The question here is which strain along [100] under uniaxial stress brings the volume per atom of PdPt3Si4 (Pm) to 14.84 Å³, within 0.01 Å³. We answer it with PBEsol calculations in VASP. The possible settings are -1.5, -0.75, 0, +0.75 and +1.5 %. Runs at other values are not an option.

The search opens at 0 %, with a result of 14.81 Å³.

Physics gives a clear hint here, since stretching a crystal usually gives it more volume. As the value so far is too low, the next step is +0.75 %, which yields 14.84 Å³. That is close enough, and the search ends.